Which of 11 crystals that contain hafnium has a volume per atom of 10.133 Å³, within 0.700 Å³? The volume per atom is calculated for one candidate at a time with PET-OMat-S in UPET.

Known values of mean atomic mass for the candidates:

```json
[
  {"candidate": "Zr2Hf2CN3 (R3m)", "mean atomic mass (u)": 74.2},
  {"candidate": "HfTiO4 (P4/mmm)", "mean atomic mass (u)": 48.4},
  {"candidate": "Hf2GeN4 (P2_1/m)", "mean atomic mass (u)": 69.4},
  {"candidate": "SrHfBi2Sb4 (P4/mmm)", "mean atomic mass (u)": 146.4},
  {"candidate": "ZrHf2TiO8 (Pmm2)", "mean atomic mass (u)": 52.0},
  {"candidate": "Zr2Hf2NbVN6 (P3m1)", "mean atomic mass (u)": 63.9},
  {"candidate": "ZrHfCr4N6 (P3m1)", "mean atomic mass (u)": 46.8},
  {"candidate": "Hf5SnN6 (C2/m)", "mean atomic mass (u)": 91.3},
  {"candidate": "ZrHfN2 (P4/nmm)", "mean atomic mass (u)": 74.4},
  {"candidate": "ZrHfGe2 (Immm)", "mean atomic mass (u)": 103.7},
  {"candidate": "HfPdTe4 (P-3m1)", "mean atomic mass (u)": 132.6}
]
```

Among crystals that contain hafnium, a higher mean atomic mass mostly goes with a larger volume per atom, according to earlier results. The search uses this.

Run 1 is Hf5SnN6. Its volume per atom is 12.379 Å³.

Since the value is above the target, a candidate with a lower mean atomic mass follows: ZrHfN2, at 74.4 u. Result: 11.895 Å³.

Too high. The next choice is Zr2Hf2NbVN6, whose mean atomic mass is lower at 63.9 u. It yields 11.293 Å³.

The value is above the target, so ZrHf2TiO8 comes next. Its mean atomic mass, 52.0 u, is lower, and its result is 11.067 Å³.

To bring the value down, ZrHfCr4N6 is taken next, with a lower mean atomic mass of 46.8 u. It gives 9.884 Å³.

This is the crystal that was looked for, after five runs.